The question addressed here is which biaxial strain in the (0001) plane gives SnS2 (CdI2 type) a mean nearest-neighbour distance of 2.5448 Å, with a tolerance of 0.0020 Å. The answer is obtained from PET-OMat-S+D3(BJ) calculations in UPET. The set of admissible settings is restricted to -3.6, -2.4, -1.2 and 0 %.

An initial calculation at 0 % yields 2.5825 Å. At this stage the result is too high. It is known that stretching a crystal usually moves its atoms apart. The search therefore moves to -1.2 %, where the calculated value is 2.5697 Å. From the last two points, a linear estimate puts the target at roughly -3.5 %. Using -3.6 %, the nearest available setting, the calculation gives 2.5448 Å. This is sufficiently close to 2.5448 Å, and the search concludes at this point.